# A target linear thermal expansion coefficient at 300 K among crystals with the zinc-blende structure

Which of these 9 crystals with the zinc-blende structure has a linear thermal expansion coefficient at 300 K of 8 ×10⁻⁶/K, within 1 ×10⁻⁶/K? We find out by calculating one candidate after another with PET-OMAD-S in UPET 0.3.1. From earlier calculations, the bulk modulus of each candidate is already known:

| candidate | bulk modulus (GPa) |
|---|---|
| BaO | 50.05 |
| TiN | 203.67 |
| BeS | 92.64 |
| AlN | 193.93 |
| BeSe | 75.79 |
| MgS | 55.80 |
| CuI | 48.81 |
| SiSn | 56.26 |
| ZnS | 75.78 |

In earlier results for crystals with the zinc-blende structure, bulk modulus and linear thermal expansion coefficient at 300 K mostly move in opposite directions: a higher bulk modulus, a smaller linear thermal expansion coefficient at 300 K. That tells us where to look.

The first crystal calculated is CuI. Result: 13 ×10⁻⁶/K.

Too high. So next a crystal with a higher bulk modulus: TiN, whose bulk modulus is 203.67 GPa. It gives 3 ×10⁻⁶/K.

Since that is too low, we pick a crystal with a lower bulk modulus, namely BeS at 92.64 GPa. It gives 6 ×10⁻⁶/K.

The value falls short. A lower bulk modulus should help, so BaO, at 50.05 GPa. It gives 8 ×10⁻⁶/K.

So this is the crystal we were looking for.